### Selection from crystals of space group Cmmm by mean nearest-neighbour distance

Which of 13 crystals of space group Cmmm has a mean nearest-neighbour distance of 2.670 Å, within 0.030 Å? Candidates were calculated one at a time with PBE in SIESTA 5.4.2. The mean atomic mass of each candidate was already known and is listed below.

```json
[
  {"candidate": "Li2YTe2F", "mean atomic mass (u)": 62.8},
  {"candidate": "Ag3Au", "mean atomic mass (u)": 130.1},
  {"candidate": "NbRuW2O8", "mean atomic mass (u)": 57.5},
  {"candidate": "Ni3Ag", "mean atomic mass (u)": 71.0},
  {"candidate": "ScNbO4", "mean atomic mass (u)": 33.6},
  {"candidate": "TiMo", "mean atomic mass (u)": 71.9},
  {"candidate": "NbMoS4", "mean atomic mass (u)": 52.8},
  {"candidate": "YNi4Cu", "mean atomic mass (u)": 64.5},
  {"candidate": "BaSr2Zr3O9", "mean atomic mass (u)": 48.7},
  {"candidate": "Mn2InB2", "mean atomic mass (u)": 49.3},
  {"candidate": "CrIrO4", "mean atomic mass (u)": 51.4},
  {"candidate": "TiNb5N6", "mean atomic mass (u)": 49.7},
  {"candidate": "Hf2SiGeO8", "mean atomic mass (u)": 48.8}
]
```

The candidates were ordered using earlier results for crystals of space group Cmmm: in those, a higher mean atomic mass mostly meant a larger mean nearest-neighbour distance.

Ag3Au came first and gave a mean nearest-neighbour distance of 2.906 Å. The result was too high. Next came TiMo, with a lower mean atomic mass of 71.9 u, which gave 2.681 Å. Its result matched 2.670 Å within the tolerance, which made it the crystal looked for.